The task is to find the biaxial strain in the plane normal to [001] at which MoS2 (P6_3/mmc) has a width of the top valence band of 1.69 eV, to within 0.01 eV. The calculations use PBEsol in the unnamed code. The data set covers the settings -3, -1.8, -1.2, -0.6 and 0 % and no others.

Run one is made at 0 %. It gives 1.88 eV. The search began at one boundary of the settings, where the value proved too high. Moving to the only side left, it tries -0.6 % and finds 1.86 eV.

Since the last step helped but fell short, we move further, to -1.8 %, where the value is 1.80 eV. The direction was right but the step too short. A run further on, at -3 %, gives 1.69 eV. This is within the tolerance, so the search ends here.